### Selecting from films that contain silicon by ionisation energy

Goal: an ionisation energy of 5.02 eV (tolerance 0.06 eV) among 12 films that contain silicon. Method: r2SCAN in VASP, one candidate per run. Earlier calculations provide the band gap for all candidates. I list them here.

| candidate | crystal structure | film | band gap (eV) |
|---|---|---|---|
| SiO2(110) | C222_1 | 4.3 Å | 6.4 |
| Si3Ge2Sn(11-20) | P3m1 | 8.1 Å, H-capped | 1.4 |
| LiSi2N3(110) | Cmc2_1 | 4.6 Å | 3.8 |
| SiSn(10-10) | wurtzite | 3.7 Å, H-capped | 1.7 |
| CdAg2SiS4(100) | I-42m | 5.5 Å | 2.8 |
| Si3Sn(100) | Pmn2_1 | 6.0 Å, H-capped | 1.6 |
| Si2Ge2Br(0001) | – | 13 Å, H-capped, Br at the surface | 0.7 |
| SiGe5(100) | I-4m2 | 4.0 Å, H-capped | 2.3 |
| Si3As3N(0001) | P6_3/m | 3.8 Å | 2.4 |
| SiGeSn(11-20) | P3m1 | 4.2 Å, H-capped | 2.2 |
| Si3GeSn2(100) | Imm2 | 6.1 Å, H-capped | 1.0 |
| TiSiO4(100) | C2/m | 13.3 Å | 1.8 |

I guide the choice by a trend seen in earlier results for films that contain silicon: those with a larger band gap mostly have a higher ionisation energy. My first calculation was for TiSiO4(100). It gave 6.02 eV. To bring the value down, I picked Si3GeSn2(100), with a smaller band gap (1.0 eV), and got 4.67 eV. From a straight line through the last two results, the target lies at a band gap of about 1.2 eV. The run for Si3Ge2Sn(11-20), the nearest remaining candidate at 1.4 eV, gave 4.73 eV. The result is below the target. Next came SiSn(10-10), with a larger band gap of 1.7 eV, which gave 5.03 eV. This is the crystal the search was meant to find, and no further candidates need checking.